Goal: find one of 15 crystals of space group P-3m1 with a mean nearest-neighbour distance of 3.061 Å, within 0.040 Å. Candidates are calculated one by one with PW91 in SIESTA 5.4.2. The table lists the mean atomic mass of each candidate. These values are already known.

```
candidate,mean atomic mass (u)
InTe2,123.3
Al3Ni2,39.7
Li2SnN2,32.1
MgZn2N2,36.6
Hf4Ta2CN5,96.5
LiAg5F6,55.0
Cr2TeSe,77.6
Al3Pd2,58.8
La2O3,65.2
CaMg2Bi2,101.3
Al3Pt2,94.2
Sc9In2SnB3,52.4
Ca2HN,23.8
Sc2BN3,23.8
Sc2AlN3,26.5
```

In earlier results for crystals of space group P-3m1, the mean atomic mass and the mean nearest-neighbour distance mostly rise together. A higher mean atomic mass points to a larger mean nearest-neighbour distance. This guides the search. First candidate: Ca2HN. Result: 2.475 Å. Too low. We pick a candidate with a higher mean atomic mass, Al3Pt2 (94.2 u). The result is 2.542 Å. This is too low. So a crystal with a higher mean atomic mass is next: InTe2, with 123.3 u. It gives 3.042 Å. This crystal meets the target of 3.061 Å. The search ends here.